To find a crystal with a density of states near the Fermi level of 0.66 states/eV per atom, within 0.04 states/eV per atom, candidates from a set of 12 crystals that contain niobium are calculated one by one. The calculations use PBE in VASP. Earlier calculations give the mean nearest-neighbour distance for every candidate, as shown in the following table.

```
candidate,mean nearest-neighbour distance (Å)
Ba2NbRuO6 (P4/mmm),2.180
NbWCN (Pmm2),2.198
NbMnSi (P-62m),2.460
TiNbAl2Co4 (P4/mmm),2.550
Nb2Ni3Ag (R-3m),2.595
NbNi3 (Pmmn),2.533
NbCr2WN2 (P4mm),2.066
ZrNbSi2 (R-3m),2.610
Nb6SnPb (Pm-3),2.706
NbV4C5 (I4/mmm),2.061
NbNiCu2 (F-43m),2.580
NbRu2 (cubic Laves),2.696
```

Earlier results for crystals that contain niobium show that those with a larger mean nearest-neighbour distance mostly have a higher density of states near the Fermi level. This guides the choice of candidates. For the first candidate, NbRu2, the calculation gives 1.25 states/eV per atom. That is above the target. The next candidate therefore has a smaller mean nearest-neighbour distance: NbMnSi, at 2.460 Å, which gives 0.70 states/eV per atom. It matches the target of 0.66 states/eV per atom, so the search ends here.